# A search through crystals of four elements for a given band gap

One of 13 crystals of four elements is wanted with a band gap of 1.604 eV, within 0.200 eV. Candidates are calculated one at a time with GLLB-SC, using GPAW. Before these calculations, the crystal structures had been relaxed with a different method, PBEsol.

Each candidate comes with a known mean atomic mass, collected in the table below.

```
candidate,mean atomic mass (u)
LiTaGeO5 (C2/c),42.6
ZrHf2TiO8 (P-4m2),52.0
Ga2InAsP2 (Imm2),65.2
YScInN3 (Imm2),48.5
Sr2BBrN2 (R-3m),49.0
GeSnSeS3 (P1),61.1
ZrTiSn2O6 (P4/mmm),47.3
MgZnHgTe3 (C222_1),112.2
BaSrZr2O6 (Fm-3m),50.3
Al2Ga2Sb3P (Amm2),73.7
MgCd3Se2S2 (Cm),72.9
ZnGa4CdO8 (F-43m),41.8
AlGaAsP (Pc),50.7
```

Past results for crystals of four elements suggest that a higher mean atomic mass mostly comes with a smaller band gap. The search leans on that tendency when picking candidates.

1. To start with, Sr2BBrN2 is calculated and gives 5.134 eV.
2. The value lies above the target. A higher mean atomic mass is needed, and Al2Ga2Sb3P, with 73.7 u, gives 0.562 eV.
3. Drawing a straight line through the two latest results suggests a mean atomic mass of roughly 68.1 u. The nearest remaining candidate is Ga2InAsP2, at 65.2 u, which yields 1.468 eV.

Ga2InAsP2 meets the target with 1.468 eV, after three runs.